## The biaxial strain in its plane required for a chosen band gap in MoTeSe (single layer)

We wish to determine the biaxial strain in its plane for which MoTeSe (single layer) has a band gap of 1.12 eV, allowing a tolerance of 0.01 eV. Each trial is a calculation with PBE, carried out in VASP 6.6.1. Calculations are available only at the following settings: 0, +0.5, +1 and +1.5 %.

The calculation at +0.5 %, our starting point, gives 1.23 eV. Because the value is too high and its dependence on the setting is not yet known, a second run follows at +1 %. It gives 1.19 eV. From a linear estimate based on the last two runs, the target should be reached at about +1.87 %. The run at +1.5 %, the nearest possible setting, gives 1.12 eV. This value is close enough to 1.12 eV, and the search is complete after three runs.